### Finding a crystal with a set ionisation energy among films that contain silicon

This search covers 8 films that contain silicon. It looks for an ionisation energy of 5.339 eV, within 0.200 eV. Each run is an HSEsol calculation in the unnamed code for a single candidate. Each crystal structure was first relaxed with PBE. The present values were calculated afterwards. Earlier calculations give the band gap for every candidate. The table lists them.

| candidate | crystal structure | film | band gap (eV) |
|---|---|---|---|
| SiC(10-10) | P6_3mc | 5.4 Å, H-capped | 4.1 |
| Si2SO3(100) | – | 8 Å, S at the surface | 1.6 |
| SiO2(100) | – | 8 Å, O at the surface | 6.4 |
| SnSiO4(010) | – | 10 Å, O at the surface | 2.7 |
| Si3Ge4Sn2C(010) | Cm | 3.9 Å | 1.0 |
| TiSiO4(100) | Cmmm | 15.7 Å | 2.4 |
| Si3Sn(11-20) | R3m | 6.1 Å, H-capped | 2.0 |
| Si2GeSn(11-20) | P3m1 | 10.3 Å, H-capped | 1.6 |

Earlier results for films that contain silicon show a trend. Those with a larger band gap mostly have a higher ionisation energy. This guides the choice of candidates.

The first calculation is for SiO2(100). The result is 10.008 eV. The last result is too high. A crystal with a smaller band gap is next. This is TiSiO4(100), with a band gap of 2.4 eV. It gives 8.749 eV. The value lies above the target. So the next candidate should have a smaller band gap. Si2SO3(100) is chosen, at 1.6 eV. Its result is 4.997 eV. Too low. The next pick is Si3Sn(11-20), whose band gap is larger, at 2.0 eV. It gives 5.225 eV. Its value meets the target of 5.339 eV within the tolerance. The search stops with this crystal.